The question here is at which biaxial strain in the (110) plane the maximum zone-centre phonon frequency without LO shift of AlBP2 (P-4m2) reaches 684.2 cm⁻¹, within 0.7 cm⁻¹. We'll answer it with LDA calculations in CP2K 2026.2. The runs are limited to -2.25, -1.5, -0.75 and 0 %, with nothing in between.

We start at −1.5 % and get 689.3 cm⁻¹.

We're over the target. To see which way things go, we try −2.25 %, and that gives 693.7 cm⁻¹.

If you draw a straight line through the last two points, it reaches the target near −0.63 %. So we go to −0.75 %, the closest available, and get 684.6 cm⁻¹.

That's within the tolerance of the target, so we can stop here.